The goal is the share of Zr replaced by Hf at which Zr3CN2 (I4/mmm) has a lattice parameter b of 4.5881 Å, to within 0.0040 Å. Each run uses PBE in VASP 6.6.1. The choice of setting is limited to 0, 33.3, 50, 83.3 and 100 %.

A first calculation at 50 % gives 4.6000 Å. The value is too high, and one point gives no direction. A second run at 33.3 % gives 4.6101 Å.

A straight line through the last two runs reaches the target near 70 %. The nearest available setting is 83.3 %, which gives 4.5783 Å. Between 50 % and 83.3 % there is no further setting to try. Their results enclose 4.5881 Å but lie outside the tolerance. 83.3 % comes closest, with 4.5783 Å. Interpolating gives roughly 68 %.